## Dependence of the mean nearest-neighbour distance of HfAl3 (I4/mmm) on biaxial strain in the (100) plane

The biaxial strain in the (100) plane is varied until the calculated mean nearest-neighbour distance of HfAl3 (I4/mmm) comes within 0.001 Å of 2.815 Å. All runs use r2SCAN in VASP. The setting can take only the values 0, +0.75, +1.5 and +2.25 %, and no others are available for calculation.

Starting at 0 %, the calculation gives 2.810 Å. At this stage the result was too low. It is known that stretching a crystal usually moves its atoms apart. Accordingly, the search moved to +1.5 %, where the calculated value was 2.820 Å.

Drawing a straight line through the two latest results gives about +0.75 % for the target. The run is made at +0.75 %, the nearest available setting, and yields 2.815 Å. This result lies within the tolerance, and the search ended.

The runs described above are listed in the following table in the order in which they were carried out.

```
strain (%),mean nearest-neighbour distance (Å)
0,2.810
1.5,2.820
0.75,2.815
```